The elastic constant C12 of crystals of space group P-3m1: a screening for a specified value

Calculations with MACE-MPA-0+D3(BJ) in MACE are used to find which of 11 crystals of space group P-3m1 has an elastic constant C12 of 51 GPa to within 4 GPa, treating one candidate at a time.

For each candidate, the mean nearest-neighbour distance has already been calculated. The values are as follows.

```json
[
  {"candidate": "ZrTi2S6", "mean nearest-neighbour distance (Å)": 2.47},
  {"candidate": "Mg2Ga2Te2S3", "mean nearest-neighbour distance (Å)": 2.43},
  {"candidate": "Lu2GaInO6", "mean nearest-neighbour distance (Å)": 2.14},
  {"candidate": "MoSeS", "mean nearest-neighbour distance (Å)": 2.45},
  {"candidate": "LaScIn2O6", "mean nearest-neighbour distance (Å)": 2.16},
  {"candidate": "MgH2O2", "mean nearest-neighbour distance (Å)": 1.20},
  {"candidate": "LaIn2SbO6", "mean nearest-neighbour distance (Å)": 2.18},
  {"candidate": "LaIn2AsO6", "mean nearest-neighbour distance (Å)": 2.18},
  {"candidate": "Mg3ZnSi2O8", "mean nearest-neighbour distance (Å)": 1.78},
  {"candidate": "YScAl2O6", "mean nearest-neighbour distance (Å)": 1.92},
  {"candidate": "LaIn2PO6", "mean nearest-neighbour distance (Å)": 2.17}
]
```

Earlier results show a trend for crystals of space group P-3m1: those with a larger mean nearest-neighbour distance mostly have a lower elastic constant C12. Candidates are chosen with this in mind.

For YScAl2O6, the first candidate, the result is 131 GPa.

This is above the target, so a crystal with a larger mean nearest-neighbour distance is taken next. The choice is MoSeS, whose mean nearest-neighbour distance is 2.45 Å, and it gives 52 GPa.

This lies within the tolerance, and the crystal is accordingly the one being looked for.